Goal: pick, from 10 crystals that contain tin, a crystal with a band gap of 1.85 eV within 0.09 eV. The band gap comes from revTPSS runs in VASP, one candidate at a time. These calculations use structures previously relaxed with PBEsol.

Each candidate's mean atomic mass is already known and appears below.

```
candidate,mean atomic mass (u)
SrCaTiSnO6 (P4mm),39.0
GeSnPb2 (Pmm2),151.4
SnC (P3m1),65.4
Ge2Sn3C (Imm2),85.6
Ba4ZrTiSn2O12 (I4/mmm),55.9
SiSn (wurtzite),73.4
Ni4Pt4Ge3Sn5 (Pm),114.2
SnSO (P2_13),55.6
ZrSnPb2O6 (P4mm),72.0
SnS (Pnma),75.4
```

For crystals that contain tin, earlier results link a higher mean atomic mass to a smaller band gap in most cases, and the search follows this trend. First, SnC yields 0.73 eV. The value undershoots, so we select SrCaTiSnO6, whose mean atomic mass of 39.0 u is lower. This gives 1.89 eV. That value meets the target, which identifies this crystal and ends the search.